This search determines the biaxial strain in the (100) plane that gives Cd2SnO4 (Pbam) a maximum zone-centre phonon frequency without LO shift of 591 cm⁻¹ within 1 cm⁻¹. Each run is a PBEsol calculation in the unnamed code. No runs can be made at settings other than -2.4, -1.2, 0, +1.2 and +2.4 %.

A first run at 0 % yields 587 cm⁻¹.

Since the result is too low and the direction of change is unknown from one point, a run at −1.2 % is added. It yields 591 cm⁻¹.

The result lies close enough to the target of 591 cm⁻¹, so no further run is needed.